Al2SbAs (R3m): volume per atom against share of Sb replaced by P

Question: at which share of Sb replaced by P does the volume per atom of Al2SbAs (R3m) reach 22.6 Å³, within 0.2 Å³? We answer this with MACE-MPA-0+D3(BJ) calculations in MACE 0.3.16. The list of possible settings is fixed: 0, 33.3, 66.7 and 100 %. Runs at other settings are not possible.

At 33.3 %, the first calculation gives 23.9 Å³.

Too high so far. We do not yet know which way to move, so we test 66.7 %. This gives 22.6 Å³. The result falls within the tolerance. The search is done, with two runs in total.